# Finding a target mean nearest-neighbour distance among crystals of space group P2/m

We search among 12 crystals of space group P2/m for one with a mean nearest-neighbour distance of 2.4275 Å within 0.0100 Å, computing one candidate after the other with PBE+D3(BJ) in VASP 6.6.1. The mean atomic mass is known beforehand for every candidate, as the table shows.

\begin{tabular}{lr}
\hline
candidate & mean atomic mass (u) \\
\hline
TaInSe4 & 101.94 \\
Pt2Se3S & 109.86 \\
ZrSnSe2S2 & 72.00 \\
InAgH4O4 & 29.07 \\
NbSnSe2S2 & 72.28 \\
VSn3S8 & 55.30 \\
HfSnS4 & 70.91 \\
TaBiSe4 & 117.64 \\
TiSnTe4 & 112.83 \\
TaSnSe4 & 102.59 \\
NbPtTe2Se2 & 116.85 \\
LaVS4 & 53.02 \\
\hline
\end{tabular}

Earlier results on crystals of space group P2/m guide the search. In that group, crystals whose mean atomic mass is higher mostly have a larger mean nearest-neighbour distance.

The first candidate is ZrSnSe2S2, and its mean nearest-neighbour distance comes out as 2.6209 Å. The result exceeds the target. Next comes VSn3S8, whose mean atomic mass is lower at 55.30 u, and it yields 2.4899 Å. A straight line through the last two results places the target at a mean atomic mass of about 47.35 u. Among the remaining candidates, LaVS4 comes nearest, with 53.02 u, and gives 2.3701 Å. We now compare the remaining candidates with the range that the search rule and the results define: a mean atomic mass between 53.02 u and 55.30 u. None of them lies inside it, and the search closes here. The nearest value so far is 2.3701 Å, for LaVS4.